Among 12 crystals that contain cadmium, the aim was to find one with a band gap of 0.65 eV within 0.10 eV. The band gap was calculated for one candidate at a time with r2SCAN in VASP 6.6.1.

Values of the mean nearest-neighbour distance from earlier calculations are given for all candidates in the table that follows.

\begin{tabular}{lrr}
\hline
candidate & structure & mean nearest-neighbour distance (Å) \\
\hline
Mg2ZnCdS4 & Cm & 2.4040 \\
Zn2CdO3 & R3 & 2.0046 \\
CdGeO3 & R-3 & 1.9541 \\
Cd3HgTe4 & P3m1 & 2.8411 \\
Mg3Cd2Se2S3 & R3m & 2.4852 \\
Cd2SiGeP4 & I-4 & 2.3422 \\
CdSnTe2 & P4/mmm & 3.1057 \\
MgCd2SnS4 & P3m1 & 2.5421 \\
MnCdS2 & P-3m1 & 2.6471 \\
CdPbAs2 & I-42d & 2.6768 \\
Zn3Cd2HgS6 & P1 & 2.3864 \\
Cd2Pb3Te4Se & Cm & 2.9882 \\
\hline
\end{tabular}

For crystals that contain cadmium, previous results indicated that a larger mean nearest-neighbour distance was mostly accompanied by a smaller band gap. This trend was used to choose the next candidate.

Starting with Mg3Cd2Se2S3, we obtained 2.38 eV. As the last result was too high, the search moved to a larger mean nearest-neighbour distance and took Cd2Pb3Te4Se (2.9882 Å), giving 0.31 eV. According to a linear estimate, the target corresponded to a mean nearest-neighbour distance of about 2.9056 Å. The next candidate was Cd3HgTe4 (2.8411 Å), which gave 0.56 eV. This crystal met the requirement, and the search ended after three runs.